**On the choice of strain along [11-20] under uniaxial stress that gives LiGaO2 (R-3m) a desired density**

The question here is at which strain along [11-20] under uniaxial stress the density of LiGaO2 (R-3m) reaches 5.13 g/cm³, within 0.01 g/cm³, and calculations with PBEsol in VASP are used to answer it. The calculations, however, can be carried out only at the settings -1.2, 0, +1.2 and +2.4 %, and the answer must therefore be sought among these values.

We begin at 0 %, where the calculation gives 5.09 g/cm³.

It is known that stretching a crystal usually lowers its density. With the current value too low, this fixes the side on which the search must continue, and the run with -1.2 % returned 5.13 g/cm³. The result falls within the tolerance of the target, and the search is complete after two runs.